Search over share of Al replaced by Ga for AlBN2 (P3m1). Goal: volume per atom 8.65 Å³ ± 0.03 Å³. Each run uses LAK in VASP. The available settings are limited to 0, 33.3, 66.7 and 100 %.

The first run, at 33.3 %, gives 8.48 Å³. This is below the target. To find which way to go, a second run follows at 0 %. It gives 8.30 Å³. A straight line through the last two runs reaches the target at about 65 %. The nearest available setting, 66.7 %, gives 8.66 Å³. This meets the target of 8.65 Å³ within tolerance, so no further runs are needed.